### Finding the pressure that gives Ga3AsN2 (R3) the wanted volume per atom

At which pressure does the volume per atom of Ga3AsN2 (R3) reach 14.726 Å³, within 0.040 Å³? We answered this with calculations using SevenNet-l3i5 in SevenNet. The available runs are restricted to 0, 1.5, 3 and 4.5 GPa, and intermediate settings were not computed.

Starting at 0 GPa, we obtain 15.242 Å³. The value so far is too high, and since pressure lowers the volume per atom, the next run moved to 1.5 GPa, which gave 14.965 Å³. From a straight line through the two latest points, the target should lie at about 2.8 GPa. The closest setting, 3 GPa, gives 14.719 Å³. The result falls within the tolerance, so no further runs are needed. In total the search took three runs.